## Adjusting the pressure to reach a wanted band gap in Na2Se (antifluorite)

The band gap of Na2Se (antifluorite) depends on the pressure. We look for the pressure at which it equals 2.23 eV, within 0.01 eV. All runs use PBE in FLEUR. Before these calculations, all structures had been relaxed with PBEsol. Runs are possible only at the settings 0, 0.5, 1 and 2 GPa.

A first calculation at 0 GPa yields 2.12 eV.

A first result below the target at the outermost setting leaves only one direction open. The search therefore turns to 0.5 GPa and finds 2.18 eV.

A straight line through the last two runs reaches the target at about 0.92 GPa. The nearest available setting is 1 GPa. It gives 2.23 eV.

The result agrees with the target 2.23 eV within the tolerance. We stop after three runs.

The table below lists all runs described above. They appear in the order in which they were made.

| pressure (GPa) | band gap (eV) |
|---|---|
| 0 | 2.12 |
| 0.5 | 2.18 |
| 1 | 2.23 |